Which pressure brings KNb2BiO6 (P4/mmm) to the wanted mean nearest-neighbour distance?

Our target is a mean nearest-neighbour distance of 2.183 Å for KNb2BiO6 (P4/mmm), within 0.002 Å. We vary the pressure and calculate each setting with PBE in GPAW. We restrict the search to 0, 2.5, 5 and 10 GPa, since the setup allows runs at these settings only.

At 10 GPa, the first calculation yields 2.148 Å. The last run leaves the value too low. It is known that pressure usually brings the atoms closer together. Accordingly, the next run takes 5 GPa, giving 2.165 Å. By a linear estimate, the target lies at about −0.3 GPa. The run at 0 GPa, the nearest available setting, gives 2.184 Å. That meets the tolerance, and the search for 2.183 Å ends here.

For reference, the table below gives each run described so far, in the order of execution.

```
pressure (GPa)  mean nearest-neighbour distance (Å)
10                                            2.148
5                                             2.165
0                                             2.184
```